**Selection of films that contain gallium by ionisation energy**

Among 13 films that contain gallium, one is sought whose ionisation energy equals 5.368 eV, to within 0.100 eV. Candidates are calculated one after another with HSE06@PBE, using GPAW 26.7.0. Prior to these calculations, the structures were relaxed with PBEsol. For each candidate the band gap is known from prior calculations, as set out below.

| candidate | crystal structure | film | band gap (eV) |
|---|---|---|---|
| Ga2InP3(100) | Imm2 | 7.9 Å | 1.97 |
| NaGaTe2(101) | I4/mcm | 13.0 Å | 1.39 |
| AlGa2N3(11-20) | P3m1 | 4.7 Å | 2.57 |
| GaAlN2(11-20) | R3m | 4.7 Å | 2.62 |
| Al2Ga4BiSbP4(11-20) | – | 8 Å, Bi at the surface | 1.41 |
| AlGaIn2O6(11-20) | R-3 | 5.3 Å | 3.10 |
| GaAgTeSe(010) | Cc | 12.9 Å | 1.87 |
| Ga5SbAs4(010) | Cm | 8.2 Å | 1.50 |
| AlGa2As3(010) | Cm | 18.1 Å | 1.50 |
| AlGaO3(0001) | R-3 | 13.3 Å | 5.57 |
| AlGa2As2P(010) | Imm2 | 11.9 Å | 1.57 |
| GaInO3(10-10) | P6_3/mmc | 5.8 Å | 2.87 |
| GaAlSb2(11-20) | P3m1 | 8.7 Å | 1.44 |

Among films that contain gallium, previous calculations indicate that a larger band gap generally accompanies a higher ionisation energy. The search is directed accordingly. The search begins with GaAgTeSe(010), for which the calculation gives 5.826 eV. Since the value exceeds the target, the search turns to a crystal with a smaller band gap, namely NaGaTe2(101) (1.39 eV). The result is 5.320 eV. The value lies within the tolerance of the target, and the crystal sought has been identified after two runs.